A search was made among 9 crystals of space group P3m1 for a bulk modulus of 105.4 GPa, within 7.0 GPa, with each candidate calculated in turn using PBEsol in the unnamed code. Earlier calculations had already provided the volume per atom for each candidate, as shown below.

| candidate | volume per atom (Å³) |
|---|---|
| Zn2Cd4SeS5 | 23.324 |
| MoSi2C3 | 11.086 |
| WMoSi2C4 | 11.371 |
| AlGaInN3 | 12.384 |
| Al3Ga2InSb6 | 29.827 |
| AgGaS2 | 18.355 |
| Cd4Hg2SeS5 | 25.459 |
| Al6Sb2AsP3 | 23.539 |
| RuMoSiC | 11.834 |

Among crystals of space group P3m1, a larger volume per atom had been found mostly to go with a lower bulk modulus in earlier results. The search made use of this trend.

Starting with Zn2Cd4SeS5, the calculation gave 62.9 GPa. To raise the result, a candidate with a smaller volume per atom was selected, namely AgGaS2 (18.355 Å³). It gave 85.1 GPa. By a linear estimate from the two latest results, the target corresponds to a volume per atom of about 13.811 Å³. The closest remaining candidate, AlGaInN3 at 12.384 Å³, yielded 169.0 GPa. The search, which comprised three runs in total, did not produce the wanted crystal. Its guiding rule and the results obtained up to that point required a volume per atom from 12.384 Å³ to 18.355 Å³, and no remaining candidate met this condition. The nearest result, 85.1 GPa, belonged to AgGaS2.